**Screening crystals of space group I-4m2 by minimum direct gap**

Target: a minimum direct gap of 2.51 eV, give or take 0.08 eV. Candidates: 9 crystals of space group I-4m2. Method: PBE in SIESTA, one crystal per run. Earlier calculations give the mean nearest-neighbour distance for each candidate, as follows.

| candidate | mean nearest-neighbour distance (Å) |
|---|---|
| Al3Ga2In2Sb7 | 2.7369 |
| Al3Ga2In2P7 | 2.4299 |
| Al3Ga2In2As7 | 2.5321 |
| Cd3Te2S | 2.7379 |
| Mg2ZnSe2S | 2.5077 |
| TaAlO4 | 1.9555 |
| Hf2SiSnO8 | 1.8673 |
| La3Ti2N3O4 | 2.1622 |
| Cd4HgS5 | 2.5763 |

Earlier results for crystals of space group I-4m2 show that those with a larger mean nearest-neighbour distance mostly have a smaller minimum direct gap. That guides the choice here. Starting with Al3Ga2In2Sb7, we get a minimum direct gap of 0.21 eV. Below target. Next is TaAlO4, with a smaller mean nearest-neighbour distance of 1.9555 Å. Result: 2.49 eV. That settles it. This crystal is the one looked for.